### Searching among crystals that contain carbon for a crystal with a chosen density

Among 13 crystals that contain carbon, one with a density of 9.0 g/cm³ within 0.2 g/cm³ is sought. The calculations use PET-OMAD-S in UPET, one candidate at a time.

For all candidates the mean atomic mass is known in advance, as the table shows.

<table>
<tr><th>candidate</th><th>structure</th><th>mean atomic mass (u)</th></tr>
<tr><td>WC</td><td>wurtzite</td><td>97.9</td></tr>
<tr><td>Si2GeSnPbC3</td><td>Cm</td><td>61.3</td></tr>
<tr><td>Ta3SiC4</td><td>P-43m</td><td>77.4</td></tr>
<tr><td>TiNbAl2W2C2</td><td>P3m1</td><td>73.3</td></tr>
<tr><td>Ge7C</td><td>C2/m</td><td>65.1</td></tr>
<tr><td>Zr3Si5C8</td><td>P-4</td><td>31.9</td></tr>
<tr><td>Y3InC</td><td>Pm-3m</td><td>78.7</td></tr>
<tr><td>TiRuMo2C2</td><td>Imm2</td><td>60.8</td></tr>
<tr><td>Zr5HfCN5</td><td>P3m1</td><td>59.7</td></tr>
<tr><td>Ti2Ta2VC5</td><td>R-3m</td><td>56.9</td></tr>
<tr><td>Ti2W2CN</td><td>Imm2</td><td>81.6</td></tr>
<tr><td>ZrC</td><td>zinc blende</td><td>51.6</td></tr>
<tr><td>Ti2AlMoC2</td><td>P6_3mc</td><td>40.4</td></tr>
</table>

Earlier results for crystals that contain carbon show that those with a higher mean atomic mass mostly have a higher density. This guides the choice among the candidates.

A first calculation on Ta3SiC4 yields 9.9 g/cm³.

Since the result is above the target, TiNbAl2W2C2 is chosen next for its lower mean atomic mass of 73.3 u. Its result is 9.1 g/cm³.

Being within the tolerance, this crystal concludes the search.